Strain along [100] under uniaxial stress required for a target uniaxial stress in Cu2SiS3 (Cmc2_1)

Goal: a uniaxial stress of −1.8 GPa for Cu2SiS3 (Cmc2_1), within 0.2 GPa, set by strain along [100] under uniaxial stress. All runs are SG4 calculations in VASP 6.6.1. The available settings are limited to -2, -1, +1 and +2 %. No other values can be run.

Starting at +1 % gives 1.0 GPa. More stretching needs more tensile stress. As the value is too high, −2 % is the next setting to try. It gives −1.9 GPa. That meets the target within the tolerance. The search stops here after two runs.